This section searches 12 crystals that contain magnesium for one with a minimum direct gap of 3.3 eV to within 0.2 eV, calculating the minimum direct gap of each candidate in turn with PBEsol0 in VASP. All structures had been relaxed with PBE before these calculations.

For all candidates the mean atomic mass is available in advance, as listed below.

| candidate | mean atomic mass (u) |
|---|---|
| MgHfO3 (P4mm) | 50.2 |
| Mg2ScTaO6 (Fm-3m) | 37.1 |
| Mg2ScVO6 (Cc) | 24.1 |
| Mg2ZrSiO6 (R3) | 26.4 |
| MgZnSe2 (P3m1) | 61.9 |
| YMg2VO6 (Cc) | 28.4 |
| MgZn2Cd3O6 (Cm) | 49.0 |
| Mg2SiGeO6 (R3) | 24.5 |
| MgPbSeS (R3m) | 85.6 |
| MgSnO3 (cubic perovskite) | 38.2 |
| Mg2HfSiO6 (R3) | 35.1 |
| Mg2VInO6 (Cc) | 31.0 |

In earlier results for crystals that contain magnesium, mean atomic mass and minimum direct gap mostly move in opposite directions, with a higher mean atomic mass corresponding to a smaller minimum direct gap. Candidates are chosen accordingly.

Starting with Mg2ZrSiO6 gives 7.1 eV. The value is above the target. The next candidate, MgZnSe2, has a higher mean atomic mass (61.9 u) and gives 3.2 eV. With a deviation from 3.3 eV inside the tolerance, this crystal is the one sought.